The aim is to find, among 8 crystals that contain vanadium, a crystal whose formation energy is 0.21 eV/atom within 0.04 eV/atom. Each candidate is calculated in turn with PW91 in GPAW 26.7.0.

The mean atomic mass of each candidate is already known:

```
candidate  structure  mean atomic mass (u)
VSi3           Pm-3n                    34
VCr3Si4           R3                    40
VGe3           Pm-3n                    67
VAl3          I4/mmm                    33
TaVC2         P4/mmm                    64
Zr3VC4         Pm-3m                    47
TiVC2         P4/mmm                    31
VPb3           Pm-3n                   168
```

The choice rests on earlier results for crystals that contain vanadium, in which a higher mean atomic mass mostly comes with a higher formation energy. The first calculation, for VAl3, gives -0.29 eV/atom. Since the value is too low, VGe3 follows, with its higher mean atomic mass of 67 u. The result is 0.22 eV/atom. This crystal is the one that was looked for, so the search ends here.